The target is an ionisation energy of 5.377 eV, within 0.200 eV, among 8 films with (010) faces. Each candidate is calculated in turn with r2SCAN, using the unnamed code. Each candidate's band gap, taken from earlier calculations, is shown in the following table.

| candidate | crystal structure | film | band gap (eV) |
|---|---|---|---|
| MgZn2O3(010) | Imm2 | 19.6 Å | 2.04 |
| AgSbSe(010) | Pnma | 6.4 Å | 0.98 |
| SnSiO4(010) | Cmmm | 13.0 Å | 2.25 |
| Sr2MgSb2(010) | Cmc2_1 | 8.8 Å | 1.19 |
| Li3Al2GaO6(010) | C2/m | 12.8 Å | 4.16 |
| Si2CN4(010) | P2_1/m | 4.1 Å | 1.14 |
| Sc4AlInN6(010) | C2/m | 14.0 Å | 0.93 |
| TiGeO4(010) | Cmmm | 9.6 Å | 1.19 |

Within films with (010) faces, earlier results link a larger band gap to a higher ionisation energy in most cases, which guides the choice of candidates.

1. TiGeO4(010) comes first. Its ionisation energy is 7.770 eV.
2. Too high a value calls for a smaller band gap. The candidate Sc4AlInN6(010), with 0.93 eV, is calculated next and gives 3.490 eV.
3. A straight line through the last two results puts the target at a band gap of about 1.04 eV. Of the remaining candidates, AgSbSe(010) comes nearest (0.98 eV) and gives 5.114 eV.
4. With the result too low, Si2CN4(010) is chosen for its larger band gap of 1.14 eV. It returns 5.722 eV.

After four runs, the search ends without a match. The guiding rule and the values obtained place the band gap of the wanted crystal between 0.98 eV and 1.14 eV, yet no candidate left untried has a value in this interval. Closest was AgSbSe(010), with 5.114 eV.